The thickness of a film with (100) faces at which the mean nearest-neighbour distance of Rh5Ru (C2/m) reaches 2.6615 Å, within 0.0020 Å, was determined from PET-OMat-S calculations performed with UPET. Runs can be performed only at the settings 5.7, 11.3, 17 and 22.7 Å, and no intermediate values are accessible.

The first calculation, performed at 17 Å, yielded 2.6564 Å. The value was too low. To establish the direction of the change, a further run was carried out at 22.7 Å, which gave 2.6623 Å. The deviation from the target of 2.6615 Å is smaller than the tolerance, and the search was stopped at this point.